Using PET-OMAD-S+D3(BJ) in UPET, we calculate the lattice parameter a of CaClF (P4/nmm) at several values of the pressure until it reaches 3.7179 Å, within 0.0040 Å. Here the available settings are 0, 2, 4 and 6 GPa, and results exist for no others.

Starting at 0 GPa, the result is 3.8093 Å. The result up to now is too high. It is known that pressure usually shortens the lattice parameters, so the setting should be changed in that sense, and we therefore try 4 GPa, obtaining 3.7474 Å. Drawing a straight line through the last two results, we expect the target near 5.9 GPa. We therefore run at 6 GPa, the closest available setting, and obtain 3.7193 Å. That is close enough to the target, and the search is complete after three runs.